What we set out to find was the biaxial strain in the (001) plane that brought the in-plane stress of W3Mo5 (C2) to −12.5 GPa within 1.0 GPa, using r2SCAN calculations in VASP. Only the settings -2.4, -1.2, +1.2 and +2.4 % are admissible for the calculations.

To begin with we ran at +2.4 %, and the result was 10.6 GPa. At this point the value was too high. We knew that more stretching needs more tensile stress, so we moved to −1.2 %, which gave −6.4 GPa. Joining the last two results with a straight line pointed to about −2.5 % for the target. The run at −2.4 %, the nearest available setting, gave −13.0 GPa. This was close enough to −12.5 GPa, so no further runs were needed.

For reference, this is every run we made, listed in the order we made them.

```
strain (%)  in-plane stress (GPa)
2.4                          10.6
−1.2                         −6.4
−2.4                        −13.0
```